Task: find the pressure at which the mean nearest-neighbour distance of LuAl2BiO6 (Fm-3m) reaches 2.0032 Å, within 0.0020 Å. We answer this with MACE-MPA-0 calculations in MACE. Only the settings 0, 3, 6 and 9 GPa can be used for the runs.

At 0 GPa, the first run gives 2.0252 Å. The value so far is too high. Since pressure usually brings the atoms closer together, we move to 6 GPa. It gives 2.0063 Å. The last step went the right way, but not far enough. We go further, to 9 GPa. This gives 1.9979 Å. The target 2.0032 Å lies between the results for 6 GPa and 9 GPa. These two settings are neighbours. Neither result is within the tolerance. The closest is 6 GPa, with 2.0063 Å. A straight line between the two results reaches the target at about 7.1 GPa.